Target: a pressure of 5.2 GPa for Ga (fcc), within 0.4 GPa. The setting varied is volume per atom, and each run uses BLYP in VASP. The choice of setting is confined to 19.019, 19.884, 20.748, 21.613, 23.342 and 24.206 Å³.

The first run, at 20.748 Å³, gives 1.4 GPa. Current value: too low. As a smaller volume means a higher pressure, the search turns to 19.019 Å³, which returns 5.3 GPa.

The result is close enough to the target, and no further runs are needed. An exact value of 5.2 GPa would lie at roughly 19.063 Å³, interpolated between runs.